Control of the minimum direct gap of In4Te2SeS (P3m1) by way of the biaxial strain in the (0001) plane

At which biaxial strain in the (0001) plane does the minimum direct gap of In4Te2SeS (P3m1) reach 0.741 eV, within 0.040 eV? Calculations with HSE06@PBE in GPAW 26.7.0 are used to find out. The geometries come from an earlier relaxation with PBE+D3(BJ). Only the settings -1.5, -0.75, 0, +0.75 and +1.5 % can be computed.

Starting at +0.75 %, the calculation returns 0.566 eV. A second point is needed, as the first is too low and says nothing about the trend. At -0.75 % the value is 0.878 eV. A linear estimate from the last two results puts the target near -0.09 %. The closest setting available, 0 %, gives 0.742 eV. This is within the tolerance, and the search ends.